### SiC (P6_3mc): finding the biaxial strain in the (0001) plane that gives the wanted volume per atom

The task: find the biaxial strain in the (0001) plane at which SiC (P6_3mc) has a volume per atom of 10.81 Å³, within 0.02 Å³. We use PET-MAD-S 1.6 in UPET for each run. Only a fixed set of settings can be run: 0, +0.8, +1.6 and +2.4 %.

At 0 %, the first run gives 10.36 Å³. With the value too low, we look to what we know: stretching a crystal usually gives it more volume. This points to +1.6 %, which gives 10.66 Å³. A straight line through the last two points meets the target at roughly +2.40 %. So we try +2.4 % next. The result is 10.81 Å³. This is close enough to the target of 10.81 Å³, and we stop after three runs.

All the runs above are gathered in the next table. The order is the order in which they were run.

| strain (%) | volume per atom (Å³) |
|---|---|
| 0 | 10.36 |
| 1.6 | 10.66 |
| 2.4 | 10.81 |